**A target maximum zone-centre phonon frequency without LO shift among crystals that contain calcium**

Using SevenNet-l3i5+D3(BJ) in SevenNet, we go through 8 crystals that contain calcium one at a time, looking for a maximum zone-centre phonon frequency without LO shift of 835.61 cm⁻¹ within 20.00 cm⁻¹.

Each candidate's mean atomic mass is known in advance, and the table lists it.

```
candidate,structure,mean atomic mass (u)
Cs2CaH2Cl2,P4/mmm,54.1
Na2CaH2Cl2,P4/mmm,22.7
Ca2TiSiO6,P4/mmm,25.2
Ca4PdS6,R-3c,41.7
Rb2CaH2Cl2,P4/mmm,40.6
K2CaH2Cl2,P4/mmm,27.3
SrCaZr2O6,Imm2,40.6
Ca2ZrTiO6,Amm2,31.5
```

For crystals that contain calcium, earlier results suggest a simple rule: a higher mean atomic mass mostly means a lower maximum zone-centre phonon frequency without LO shift. We follow it here.

The first candidate, SrCaZr2O6, comes out at 783.33 cm⁻¹. The value is too low. Going to a lower mean atomic mass, the next candidate is Ca2ZrTiO6 at 31.5 u, giving 790.33 cm⁻¹. Below the target, so we choose K2CaH2Cl2, whose mean atomic mass of 27.3 u is lower, and obtain 1206.63 cm⁻¹. Let's close this search. Our rule and the runs so far tell us the right crystal should sit between 27.3 u and 31.5 u in mean atomic mass. There is no remaining candidate in that interval. Of everything we computed, Ca2ZrTiO6 came closest, with 790.33 cm⁻¹.